We look for the pressure that brings the lattice parameter b of Y3NbO7 (Cmmm) to 10.1562 Å, to within 0.0200 Å, with PW91 calculations run in SIESTA. The available settings are 0, 5, 10 and 20 GPa, and no others.

Starting point: 10 GPa, giving 10.3536 Å.

The value so far is too high. Since pressure usually shortens the lattice parameters, the next setting is 20 GPa, which gives 10.1543 Å.

That meets the target 10.1562 Å within the tolerance. Search complete after two runs.

Exactly 10.1562 Å would require about 19.90 GPa, by interpolation between the runs.